I tried to determine the biaxial strain in the (0001) plane at which Mg4Zn3O7 (R3m) reaches a density of 5.109 g/cm³, allowing a deviation of 0.007 g/cm³. All runs were done with rigid-ion Morse in LAMMPS. I could only run the calculations at -0.5, 0, +0.5 and +1 %.

My first run, at -0.5 %, gave 5.194 g/cm³. The value so far was too high. Since stretching a crystal usually lowers its density, I moved to +0.5 %, which gave 5.123 g/cm³. That step was in the right direction, though not large enough, so I kept going to +1 %. There I got 5.088 g/cm³. Neither +0.5 % nor +1 % gives a result within the tolerance of the target, although the target of 5.109 g/cm³ lies between their results and the two settings are neighbours. The best I could get was 5.123 g/cm³ with +0.5 %. A straight line between the two results reaches the target at roughly +0.70 %.